### Searching crystals of space group I4/m that contain oxygen for a target elastic constant C11

We searched 8 crystals of space group I4/m that contain oxygen for an elastic constant C11 of 119.8 GPa (tolerance 4.0 GPa), calculating one candidate after another with SevenNet-l3i5 in SevenNet 0.13.0. For each candidate, the mean nearest-neighbour distance from earlier calculations is as follows:

```
candidate  mean nearest-neighbour distance (Å)
Mg4ZnO5                                   2.12
Ba2SnPbO6                                 2.25
Zr4HfO10                                  2.21
HfNbPb2O6                                 2.19
Sr4CaO5                                   2.52
Ba2HfPbO6                                 2.25
Ba4CaO5                                   2.60
Mg4VO5                                    2.12
```

The choice is guided by earlier results for crystals of space group I4/m that contain oxygen: in these, a larger mean nearest-neighbour distance usually comes with a lower elastic constant C11. The search starts with Sr4CaO5, giving 164.1 GPa. Too high. A larger mean nearest-neighbour distance should help, so Ba4CaO5 (2.60 Å) comes next, giving 119.0 GPa. So this is the one, and the search is complete after two runs.